Screening crystals that contain nickel for a target Fermi velocity

Target: a Fermi velocity of 4.764 ×10⁵ m/s, within 0.090 ×10⁵ m/s, among 11 crystals that contain nickel. Candidates are calculated sequentially with revTPSS in VASP 6.6.1. The geometries used here were obtained from an earlier relaxation with PBE. Below, the candidates are listed together with their mean atomic mass, which is known beforehand.

```
candidate   structure  mean atomic mass (u)
NiCu             C2/m                  61.1
TaNi3          I4/mmm                  89.3
NiRuSiGe         P4mm                  65.1
Ni3Ge      Cu3Au type                  62.2
NiTe        NiAs type                  93.1
FeCoNi           I4mm                  57.8
NiAuSn2         P-3m1                 123.3
FeNi             R-3m                  57.3
NiIrW2           Pmmm                 154.6
NiRu             R-3m                  79.9
LuNiC2           Amm2                  64.4
```

Earlier results for crystals that contain nickel show that those with a higher mean atomic mass mostly have a higher Fermi velocity, and this guides the choice of the next candidate.

For the first candidate, LuNiC2, the result is 3.977 ×10⁵ m/s. Too low. The next choice is NiRu, whose mean atomic mass of 79.9 u is higher, and it yields 3.687 ×10⁵ m/s. Unexpectedly, NiRu moves the result away from the target, indicating that more than the mean atomic mass is at work. Further candidates are therefore calculated. Since the value is too low, NiTe is tried next because of its higher mean atomic mass of 93.1 u. Its result is 4.765 ×10⁵ m/s. This crystal meets the target of 4.764 ×10⁵ m/s, which concludes the search after three runs.